# Strain along [110] under uniaxial stress needed for a chosen volume per atom in GaPd5As (P4/mmm)

Which strain along [110] under uniaxial stress brings the volume per atom of GaPd5As (P4/mmm) to 15.05 Å³? We accept results within 0.01 Å³. Each run is done with VASP 6.6.1 at the PBEsol level. Runs are only possible at -1, -0.5, 0, +0.5 and +1 %.

We start at 0 %. The result is 15.11 Å³. The last result is too high. The relevant physics is that stretching a crystal usually gives it more volume. −1 % lies on the side this suggests. Its result is 15.05 Å³. That is within the tolerance of the target. The search ends here.